### Crystals that contain niobium and their densities: finding the one we needed

We had 12 crystals that contain niobium and wanted one with a density of 11.620 g/cm³, give or take 0.300 g/cm³. Each candidate took its own LDA calculation in SIESTA, one after the other. The mean atomic mass of every candidate was already known and was listed as follows.

```
candidate  structure  mean atomic mass (u)
NbPt2Se6        C2/m                106.32
Nb3WO8          Cmmm                 49.21
Ti2NbVO8        Pmmm                 30.63
Sr2TiNbO6     P4/mmm                 41.20
Ta3Nb4N7        C2/m                 72.32
KCaNbWO6       F-43m                 45.19
Hf2NbW2N5         Cm                 88.76
NbSe2F        P4/mmm                 67.46
TaNb2C3          R32                 67.13
Sc2TaNbO8         P1                 40.98
TiTaNbN3        C2/c                 60.62
TiNbN2           R3m                 42.20
```

Earlier results for crystals that contain niobium showed that those with a higher mean atomic mass mostly had a higher density. We used that to guide the choice.

1. We started with Hf2NbW2N5, which gave 14.022 g/cm³.
2. It was too high, so we went for a crystal with a lower mean atomic mass. That was Ta3Nb4N7, at 72.32 u, and it came out at 11.570 g/cm³.

So this was the crystal we had been looking for.